### Searching crystals that contain cadmium for a target minimum optical phonon frequency

Among 12 crystals that contain cadmium, we seek one whose minimum optical phonon frequency is 244.9 cm⁻¹ within 6.0 cm⁻¹, calculating candidates one by one with r2SCAN+D3(BJ)-ATM in the unnamed code. Earlier calculations give the mean nearest-neighbour distance of each candidate, listed in the table below.

```
candidate   structure  mean nearest-neighbour distance (Å)
Y2CdS4         spinel                                 2.61
CdCl2            R-3m                                 2.64
CaCdSn2P4         I-4                                 2.55
MgCdSn2P4         I-4                                 2.52
CdS          wurtzite                                 2.53
Zn3CdS4         P-43m                                 2.36
CdZnS2          P-4m2                                 2.39
Cd4SeS3          P3m1                                 2.55
ZnCdC2O6          R-3                                 1.47
CdH2O2          P-3m1                                 1.23
MgZn2Cd3O6       P31m                                 2.01
CdCN2            R-3m                                 1.51
```

The choice is guided by earlier results for crystals that contain cadmium: in these, a larger mean nearest-neighbour distance mostly comes with a lower minimum optical phonon frequency. Cd4SeS3 comes first and gives 29.3 cm⁻¹. The next candidate, CdH2O2, has a smaller mean nearest-neighbour distance of 1.23 Å, chosen because the last result was too low. Its result is 245.0 cm⁻¹. This is the crystal sought, and the search ends.